**A chosen longitudinal speed of sound for PtS (P4_2/mmc), reached by varying the share of Pt replaced by Pd**

The question is at what share of Pt replaced by Pd the longitudinal speed of sound of PtS (P4_2/mmc) equals 4.053 km/s, give or take 0.030 km/s. Each run is a PET-OMat-S calculation in UPET 0.3.1. Only a fixed set of settings can be run here: 0, 25, 75 and 100 %.

Run one is at 75 % and yields 4.342 km/s.
The value is above the target. To see which way the setting acts, we try 25 % and get 4.053 km/s.
That is within the tolerance, so the search stops here.